## Finding a crystal with a set bulk modulus among crystals of two elements

In this section I try to find which of 10 crystals of two elements has a bulk modulus of 50 GPa to within 7 GPa, calculating the bulk modulus of one candidate after another with MACE-MPA-0 in MACE. The table below gives the volume per atom for each candidate, taken from earlier calculations.

| candidate | structure | volume per atom (Å³) |
|---|---|---|
| TiAl3 | I4/mmm | 15.57 |
| HfRu | CsCl type | 17.07 |
| NbP4 | P4/mmm | 16.54 |
| Ge5Sn3 | P-43m | 27.38 |
| NiPd3 | C2/c | 14.41 |
| VN | rock salt | 8.43 |
| EuS | rock salt | 25.12 |
| AlCu5 | P2/m | 12.38 |
| Nb8Sn | I4/mmm | 18.65 |
| CrRe2 | P-3m1 | 14.24 |

Among crystals of two elements, previous results suggest that when the volume per atom is larger, the bulk modulus is mostly lower, so this relation was used to select candidates.

Starting with Nb8Sn, the bulk modulus comes out as 168 GPa.

Since the result is too high, I chose a crystal with a larger volume per atom next, namely Ge5Sn3 (27.38 Å³), and it gives 53 GPa.

This value is sufficiently close to the target, so this crystal is the one the search was aiming for.